**Share of O replaced by S as a handle on the mean nearest-neighbour distance of ZnO (zinc blende)**

The goal is a mean nearest-neighbour distance of 2.299 Å, within 0.020 Å, for ZnO (zinc blende). The setting to adjust is the share of O replaced by S, and each run uses PBEsol+D3 in SIESTA. For this exercise, the available settings are limited to 0, 25, 75 and 100 %.

The search begins at 75 %, which gives 2.130 Å. Next, to find out which way to move from a value that is too low, we run at 100 %: 2.313 Å. That is close enough to 2.299 Å to lie within the tolerance, so the search stops after two runs.